# Finding the biaxial strain in the (0001) plane at which AlBPN (R3m) has the wanted density

Using PBEsol in SIESTA, we search for the biaxial strain in the (0001) plane that brings the density of AlBPN (R3m) to 3.02 g/cm³, accepting any result within 0.01 g/cm³. The available settings are -1, 0, +1 and +2 %, and any answer must come from this list.

A first run at 0 % yields 2.97 g/cm³. Our current value was too low. Physics helps here: stretching a crystal usually lowers its density. That fixes the side of the next setting, -1 %, and the run there gave 3.02 g/cm³. The value is within the tolerance, and we stopped the search at this point, after two runs in total.